# Screening crystals of space group I4/m by density of states near the Fermi level

Among 9 crystals of space group I4/m, I look for one with a density of states near the Fermi level of 0.20 states/eV per atom, allowing 0.01 states/eV per atom either way. Each candidate is calculated separately with optB88-vdW in VASP 6.6.1. The geometries were fixed in advance by a relaxation with PBEsol, and these calculations used them as they were.

The mean atomic mass of each candidate is already known and is listed below.

| candidate | mean atomic mass (u) |
|---|---|
| Sr2ZrRuO6 | 46.35 |
| Li4InH4 | 16.29 |
| Sr2HfRuO6 | 55.08 |
| Li4RhH4 | 14.97 |
| Sr2RuSnO6 | 49.10 |
| Li4GaH4 | 11.28 |
| Li4BiH4 | 26.75 |
| Sr2TiNbO6 | 41.20 |
| Sr2HfTaO6 | 63.07 |

I choose the next candidate using a trend from earlier results: in crystals of space group I4/m, a higher mean atomic mass mostly comes with a higher density of states near the Fermi level. I begin the search with Sr2HfTaO6 and obtain a density of states near the Fermi level of 0.22 states/eV per atom. To bring the value down, I go to a crystal with a lower mean atomic mass: Sr2HfRuO6 (55.08 u). It gives 0.28 states/eV per atom. The rule of thumb fails for Sr2HfRuO6: its result lies further from the target. So the mean atomic mass is only part of the picture, and I keep searching. To bring the value down, I go to a crystal with a lower mean atomic mass: Sr2TiNbO6 (41.20 u). It gives 0.22 states/eV per atom. The result lies above the target. Next I take Li4BiH4, with a lower mean atomic mass of 26.75 u, and obtain 0.20 states/eV per atom. So this is the crystal the search was after, and I stop here.